### Tuning the uniaxial stress of Au3Pt (Cu3Au type) by strain along [111] under uniaxial stress

Find the strain along [111] under uniaxial stress at which Au3Pt (Cu3Au type) has a uniaxial stress of 1.2 GPa, within 0.1 GPa. The runs use MACE-MPA-0 in MACE. Only the settings -1, -0.5, +0.5 and +1 % can be used for runs.

Run 1, at -0.5 %, gives -0.6 GPa.

The value is too low. We know that more stretching needs more tensile stress, so +1 % is the setting to try, and it yields 1.2 GPa. Close enough to 1.2 GPa, within the tolerance. Done.